This section searches 9 crystals of space group C2/m for one with a maximum zone-centre phonon frequency without LO shift of 622.8 cm⁻¹ to within 20.0 cm⁻¹, calculating the maximum zone-centre phonon frequency without LO shift of each candidate in turn with PET-MAD-S 1.6 in UPET. Table: mean nearest-neighbour distance of the candidates, from earlier calculations.

| candidate | mean nearest-neighbour distance (Å) |
|---|---|
| Sn8Te4Se3S | 3.04 |
| TaVSe5 | 2.36 |
| AlGaSe3 | 2.43 |
| Sc5GaN6 | 2.20 |
| LiAg3Br4 | 2.82 |
| Sc4InN5 | 2.23 |
| Sc4BN5 | 2.07 |
| PdPt4 | 2.76 |
| Ba2SiGeF12 | 1.88 |

Earlier results for crystals of space group C2/m show that those with a larger mean nearest-neighbour distance mostly have a lower maximum zone-centre phonon frequency without LO shift. This guides the choice of candidates.

The search begins with Sc4BN5, for which the calculated maximum zone-centre phonon frequency without LO shift is 686.4 cm⁻¹. Above target, so the next choice is Sc5GaN6, with a larger mean nearest-neighbour distance of 2.20 Å. It yields 663.2 cm⁻¹. Linear estimate from the last two points: target at a mean nearest-neighbour distance of about 2.43 Å. Closest remaining candidate: AlGaSe3, at 2.43 Å. Result: 330.9 cm⁻¹. A straight line through the last two results puts the target at a mean nearest-neighbour distance of about 2.23 Å. Of the remaining candidates, Sc4InN5 comes nearest (2.23 Å). It gives 599.0 cm⁻¹. Search ended without a match. From the results obtained and the search rule, the wanted crystal should have a mean nearest-neighbour distance between 2.20 Å and 2.23 Å. No untried candidate falls in this interval. Closest result: Sc4InN5, with 599.0 cm⁻¹.